The task was to identify which of 10 crystals of space group C2/m has a formation energy of -1.569 eV/atom within 0.090 eV/atom. The formation energy was computed successively for individual candidates with PBEsol in VASP 6.6.1. Values of the mean nearest-neighbour distance from earlier calculations are collected for all candidates in the following table.

<table>
<tr><th>candidate</th><th>mean nearest-neighbour distance (Å)</th></tr>
<tr><td>SrCaMg4Sb4</td><td>2.931</td></tr>
<tr><td>Co3RuSi8</td><td>2.306</td></tr>
<tr><td>TiZnO3</td><td>1.856</td></tr>
<tr><td>Y2Sc3InN6</td><td>2.280</td></tr>
<tr><td>K4AgAuSb2</td><td>3.098</td></tr>
<tr><td>Al3Ni2Cu3</td><td>2.401</td></tr>
<tr><td>CoCu4</td><td>2.472</td></tr>
<tr><td>Sr2HfSnO6</td><td>2.148</td></tr>
<tr><td>Y2Sc2AlN5</td><td>2.182</td></tr>
<tr><td>YGaInSb3</td><td>2.865</td></tr>
</table>

Among crystals of space group C2/m, a larger mean nearest-neighbour distance has mostly been found together with a higher formation energy in earlier results, and the selection of candidates was guided accordingly.

The first candidate, CoCu4, gives a formation energy of 0.100 eV/atom.

As the result exceeds the target, we turned to a crystal with a smaller mean nearest-neighbour distance, namely Sr2HfSnO6 (2.148 Å), which yields -2.943 eV/atom.

Fitting a straight line to the last two points, the target corresponds to a mean nearest-neighbour distance near 2.294 Å. Co3RuSi8, at 2.306 Å, is the nearest candidate left and yields -0.509 eV/atom.

A straight line through the two most recent results meets the target at a mean nearest-neighbour distance near 2.237 Å. The nearest remaining candidate, Y2Sc3InN6 with 2.280 Å, gives -1.602 eV/atom.

As this value matches the target within the tolerance, the search ends with this crystal, after four runs in total.